The question addressed is which biaxial strain in the (010) plane gives HfO2 (Pnma) a volume per atom of 9.84 Å³ to within 0.02 Å³. The answer comes from a series of MACE-MPA-0+D3(BJ) calculations in MACE. No runs can be made between the listed settings, which are -2, -1, 0, +1 and +2 %.

Starting at 0 %, the workflow obtains 9.93 Å³. The value obtained so far is too high. Because stretching a crystal usually gives it more volume, the search moves to -1 %, which gives 9.83 Å³.

This result lies within the tolerance around the target of 9.84 Å³, so the search stops here after two runs. The runs, when interpolated, put the setting for exactly 9.84 Å³ at roughly -0.90 %.